# Selecting from crystals that contain silicon by Debye temperature

A Debye temperature of 717.86 K, within 10.00 K, is sought among 9 crystals that contain silicon, calculating the candidates one by one with MACE-MPA-0 in MACE 0.3.16.

The following table gives, for each candidate, the volume per atom obtained in earlier calculations.

| candidate | structure | volume per atom (Å³) |
|---|---|---|
| Nb5SiC6 | P31m | 12.788 |
| Ti5SiC6 | P31m | 11.804 |
| Li2ZnSi2O6 | P2 | 12.958 |
| NiPdIr2Si4 | Pm | 14.033 |
| Al4SiSnO10 | Amm2 | 10.387 |
| TiCoPt2Si4 | Pm | 14.471 |
| Si5C | C2/m | 16.875 |
| Ni3PtSi8 | R-3m | 14.228 |
| W3Si4Ge2 | C2/m | 14.079 |

Since earlier results for crystals that contain silicon mostly pair a larger volume per atom with a lower Debye temperature, the search is steered accordingly. The first candidate is Li2ZnSi2O6, with a Debye temperature of 538.44 K. This result is too low, so a crystal with a smaller volume per atom is taken next: Al4SiSnO10, with a volume per atom of 10.387 Å³. It gives 716.54 K. This crystal matches the target, and the search ends here.